Screening films that contain iron for a target net spin moment per atom

Our goal is a crystal with a net spin moment per atom of 0.388 μB, within 0.040 μB, among 9 films that contain iron. With LDA in Quantum ESPRESSO 7.5, we calculate one candidate at a time until we find one. The following table shows the density of states near the Fermi level for each candidate, as obtained in earlier calculations.

```json
[
  {"candidate": "Cr3Fe2(100)", "crystal structure": "C2/m", "film": "5.7 Å", "DOS within 0.2 eV of the Fermi level (states/eV per atom)": 1.4},
  {"candidate": "Fe2CoNiB2(110)", "crystal structure": "Fmm2", "film": "5.3 Å", "DOS within 0.2 eV of the Fermi level (states/eV per atom)": 0.9},
  {"candidate": "VAlFeCo(110)", "crystal structure": "F-43m", "film": "5.9 Å", "DOS within 0.2 eV of the Fermi level (states/eV per atom)": 0.8},
  {"candidate": "MnFe2Si(110)", "crystal structure": "Heusler", "film": "7.7 Å", "DOS within 0.2 eV of the Fermi level (states/eV per atom)": 1.0},
  {"candidate": "Al2Fe4Ni3(10-10)", "crystal structure": "–", "film": "10 Å, Al at the surface", "DOS within 0.2 eV of the Fermi level (states/eV per atom)": 1.0},
  {"candidate": "FeNi4(001)", "crystal structure": "Immm", "film": "6.1 Å", "DOS within 0.2 eV of the Fermi level (states/eV per atom)": 1.7},
  {"candidate": "MnFe2Ni(110)", "crystal structure": "P4/mmm", "film": "3.4 Å", "DOS within 0.2 eV of the Fermi level (states/eV per atom)": 1.6},
  {"candidate": "LiFeS2(10-10)", "crystal structure": "P-3m1", "film": "11.6 Å", "DOS within 0.2 eV of the Fermi level (states/eV per atom)": 0.5},
  {"candidate": "Fe4Ni3Ru2(10-10)", "crystal structure": "–", "film": "10 Å, Ru at the surface", "DOS within 0.2 eV of the Fermi level (states/eV per atom)": 1.6}
]
```

We can guide the search with a trend seen in earlier results for films that contain iron: where the density of states near the Fermi level is higher, the net spin moment per atom is mostly larger as well. The first candidate is FeNi4(001), and the calculation gives 1.024 μB. Because the value is above the target, we look for a lower density of states near the Fermi level and take Cr3Fe2(100) (1.4 states/eV per atom). Its result is 0.411 μB. This crystal is therefore the one we were looking for, and the search ends here.